The task is to find the pressure giving Cu2O (Pn-3m) a band gap of 0.548 eV, to within 0.006 eV. Runs are done with PBE in Quantum ESPRESSO 7.5. Calculations can be run at 0, 2.5, 5 and 7.5 GPa and at no other settings.

The first result, at 0 GPa, is 0.509 eV. Result of the first run: too low, at the end of the range of settings. The search therefore continues on the one remaining side, with 5 GPa, which gives 0.591 eV. The last two runs, joined by a straight line, point to about 2.4 GPa. The nearest setting available is 2.5 GPa, which gives 0.549 eV. This is within tolerance of the target, so the search ends.